Which pressure gives Nb (bcc) a lattice parameter a of 3.2439 Å, to within 0.0040 Å? Calculations with PBEsol in SIESTA 5.4.2 are used to find out. Consider only 0, 4, 8 and 16 GPa, since runs at any other setting are not possible here.

We begin at 0 GPa and obtain 3.2762 Å.

The value so far is too high. Since pressure usually shortens the lattice parameters, the next setting is 8 GPa. It gives 3.2334 Å.

Since the target falls between the values at 0 GPa and 8 GPa, we try 4 GPa, which lies in between, and obtain 3.2545 Å.

The settings 4 GPa and 8 GPa are neighbours, and the target 3.2439 Å lies between their results, but neither result is within the tolerance. The closer of the two is 8 GPa, with 3.2334 Å. Linear interpolation between the two results reaches the target at about 6.0 GPa.